## Tuning the maximum atomic spin moment of Ta3V2CrC6 (C2/m) by biaxial strain in the (100) plane

Ta3V2CrC6 (C2/m): vary biaxial strain in the (100) plane until the maximum atomic spin moment is 1.411 μB (tolerance 0.010 μB). Calculated with PBEsol using GPAW 26.7.0. Runs are available only at 0, +0.8, +1.6 and +2.4 %.

Initial setting +1.6 %, result 1.482 μB. To see which way to go from a value that is too high, run at +2.4 %. It gives 1.555 μB. From a linear fit to the last two runs, target near +0.82 %. Closest setting +0.8 % gives 1.409 μB. This is within the tolerance around the target of 1.411 μB, so the search ends here after three runs.